Calculations with PBE in GPAW 26.7.0 are used to identify, among 10 films that contain lead, a crystal with an ionisation energy of 5.9 eV, within 0.1 eV. Candidates are taken one at a time.

For each candidate, the band gap has been determined in earlier calculations:

```json
[
  {"candidate": "BaPbSeS(11-20)", "crystal structure": "R3m", "film": "6.8 Å", "band gap (eV)": 1.2},
  {"candidate": "SiGePbC(11-20)", "crystal structure": "R3m", "film": "3.9 Å", "band gap (eV)": 0.8},
  {"candidate": "Mg2Pb(110)", "crystal structure": "antifluorite", "film": "4.9 Å", "band gap (eV)": 0.3},
  {"candidate": "PbS(10-10)", "crystal structure": "P6_3mc", "film": "14.2 Å", "band gap (eV)": 0.6},
  {"candidate": "TiSnPb2O6(010)", "crystal structure": "Amm2", "film": "12.0 Å", "band gap (eV)": 2.1},
  {"candidate": "PbSe(001)", "crystal structure": "rock salt", "film": "9.3 Å", "band gap (eV)": 0.8},
  {"candidate": "SnPb2SeS2(010)", "crystal structure": "Cm", "film": "6.4 Å", "band gap (eV)": 0.7},
  {"candidate": "Si2Pb(11-20)", "crystal structure": "P3m1", "film": "4.2 Å", "band gap (eV)": 0.6},
  {"candidate": "PbSbBrO2(100)", "crystal structure": "I4mm", "film": "3.9 Å", "band gap (eV)": 2.6},
  {"candidate": "Ca2PbF6(10-10)", "crystal structure": "P-3m1", "film": "7.0 Å", "band gap (eV)": 4.6}
]
```

Previous results for films that contain lead show band gap and ionisation energy rising together in most cases, those with a larger band gap having a higher ionisation energy. This was used to direct the search.

1. The first calculation, for Si2Pb(11-20), yields an ionisation energy of 4.9 eV.
2. Since the result is too low, TiSnPb2O6(010) is chosen next for its larger band gap of 2.1 eV. Its calculated value is 5.3 eV.
3. A linear estimate from the last two results places the target near a band gap of 4.4 eV. The closest remaining candidate is Ca2PbF6(10-10) (4.6 eV), which gives 6.9 eV.
4. A straight line through the last two results puts the target at a band gap of about 3.0 eV. Of the remaining candidates, PbSbBrO2(100) comes nearest, with 2.6 eV, and gives 5.7 eV.

Within the set of candidates, the search produced no match. According to the results and the rule governing the search, a band gap between 2.6 eV and 4.6 eV would be required. No untried candidate has a value in this interval. The result closest to it was 5.7 eV, for PbSbBrO2(100).